Among crystals of space group R-3m, a crystal with the wanted volume per atom

We want to find which of 15 crystals of space group R-3m has a volume per atom of 24.9 Å³, within 0.9 Å³. We calculate the volume per atom for one candidate at a time with rVV10 in Quantum ESPRESSO.

For every candidate, the mean atomic mass is already known. The table shows these values.

```
candidate   mean atomic mass (u)
SnSb2Te4                  124.66
Bi2TeSe2                  140.70
InP                        72.90
Zr2HC                      48.87
AlP                        28.98
NaYF4                      31.31
GaP                        50.35
ScInN2                     46.95
PbBr2                     122.34
PbAs2Te2S2                 96.62
LiAsBr4                    66.91
Y4Te3                     105.49
Al4Ni3Cu                   43.44
LiBiBr4                    89.26
BP                         20.89
```

The choice follows a trend from earlier results. In crystals of space group R-3m, the volume per atom is mostly larger when the mean atomic mass is higher. The search opens with ScInN2, which gives 12.4 Å³. Because the result is too low, we move to a higher mean atomic mass and choose Y4Te3 (105.49 u). Its result is 31.2 Å³. We fit a straight line to the last two results and obtain a mean atomic mass of about 85.87 u for the target. The closest remaining candidate, LiBiBr4 with 89.26 u, gives 28.6 Å³. From a linear estimate based on the last two results, we expect the target near a mean atomic mass of 66.16 u. The nearest remaining candidate is LiAsBr4, at 66.91 u, which yields 25.3 Å³. That is close enough to 24.9 Å³, and the search ends with this crystal.